Locating the pressure that yields a desired product of resistivity and mean free path for Ag (fcc)

The aim is a product of resistivity and mean free path of 8.588 ×10⁻¹⁶ Ω m² (tolerance 0.030 ×10⁻¹⁶ Ω m²) for Ag (fcc), to be reached by varying the pressure. Calculations use LDA in Elk. Prior relaxation of the structures used PBE. Runs can be carried out only at 0, 2.5, 5 and 7.5 GPa, with no intermediate settings.

Starting from 0 GPa, the calculation gives 8.671 ×10⁻¹⁶ Ω m². The opening run at the edge of the range produced a value that is too high. With one side excluded, the search continues at 5 GPa, which yields 8.416 ×10⁻¹⁶ Ω m². The last two results, joined by a straight line, meet the target at roughly 1.6 GPa. At 2.5 GPa, the nearest setting, the calculation yields 8.538 ×10⁻¹⁶ Ω m². Between the neighbouring settings 0 GPa and 2.5 GPa, the results enclose the target of 8.588 ×10⁻¹⁶ Ω m² without either falling inside the tolerance. The best available value is 8.538 ×10⁻¹⁶ Ω m², obtained with 2.5 GPa. Interpolating linearly, the target would be reached at about 1.6 GPa.